Search among crystals that contain oxygen for a wanted transverse speed of sound

Among 10 crystals that contain oxygen, one with a transverse speed of sound of 2.9 km/s to within 0.1 km/s was sought. Candidates were calculated one at a time with SevenNet-0 in SevenNet. Earlier calculations provide the volume per atom of each candidate, as given in the table below.

```
candidate             volume per atom (Å³)
MgGeO2 (R-3m)                        11.12
LiNiO2 (P4/mmm)                       8.46
ZrHfNb2O8 (C222)                     13.96
ScAlCd4O7 (P6_3/mmc)                 14.38
TiSiN2O (Cm)                         13.42
Na2ZnSnO4 (C2/m)                     11.94
Ag6SbAsO8 (P23)                      15.58
LuYO2F2 (R3m)                        12.96
Sr3PbO4 (Pm-3m)                      17.84
NaFeAsO4 (Pnma)                      13.00
```

Among crystals that contain oxygen, a larger volume per atom has mostly gone with a lower transverse speed of sound in earlier results, and the choice of candidates follows this trend. Calculation starts with Na2ZnSnO4, which gives 3.1 km/s. The value lies above the target. The search therefore moves to LuYO2F2, whose volume per atom of 12.96 Å³ is larger, and obtains 3.0 km/s. Hence this crystal is the one being looked for, and no further candidates need to be examined.